# Finding a crystal with a set surface energy among films that contain tin

Among 13 films that contain tin, I am looking for one with a surface energy of 0.32 J/m², within 0.03 J/m². I calculate the surface energy one candidate at a time with PBEsol in VASP. For each candidate, the mean nearest-neighbour distance from earlier calculations is listed below.

| candidate | crystal structure | film | mean nearest-neighbour distance (Å) |
|---|---|---|---|
| SnSe(110) | rock salt | 14.9 Å | 2.86 |
| SrSnO2(010) | P2_1/m | 4.4 Å | 2.14 |
| InAgSn(11-20) | P3m1 | 8.4 Å | 2.83 |
| AuPdSn8(010) | C222 | 5.8 Å | 2.75 |
| Sn5Te4Se(11-20) | R-3m | 6.6 Å | 2.91 |
| RhSn(001) | P2_13 | 5.1 Å | 2.63 |
| InNiAuSn(11-20) | P3m1 | 8.3 Å | 2.56 |
| SnPbTeS(11-20) | R3m | 6.5 Å | 2.72 |
| Ag2PdSn(11-20) | P3m1 | 9.2 Å | 2.68 |
| LiMgPtSn(110) | F-43m | 9.1 Å | 2.70 |
| SnPbTe2(11-20) | R-3m | 9.0 Å | 2.98 |
| CuAuSn2(11-20) | P-3m1 | 4.2 Å | 2.60 |
| Sn3N4(10-10) | P6_3/m | 7.6 Å | 2.01 |

To choose the next candidate, I relied on earlier results for films that contain tin: in these, a larger mean nearest-neighbour distance mostly comes with a lower surface energy.

First I calculated LiMgPtSn(110), and the surface energy is 0.97 J/m². Since the result is too high, I moved to SnPbTe2(11-20), whose mean nearest-neighbour distance is larger at 2.98 Å. The result is 0.32 J/m². With this result, I have found the crystal I was looking for, after two runs.